**Log: band gap of CuI (zinc blende) as a function of share of I replaced by Cl**

Goal: a band gap of 1.040 eV for CuI (zinc blende), within 0.030 eV, by tuning the share of I replaced by Cl. Calculations: r2SCAN in VASP 6.6.1. My runs have to be done at one of 0, 25, 50, 75 and 100 %.

First setting tried: 100 %. Result: 0.955 eV.

My starting point was already at the end of the range, and the result there was too low. That leaves only one direction to go, so the next run was 50 %, which gave 1.166 eV.

A straight line through the last two runs reaches the target at about 80 %. The nearest setting available is 75 %, which gives 1.022 eV.

This is within tolerance, so the search ends after three runs.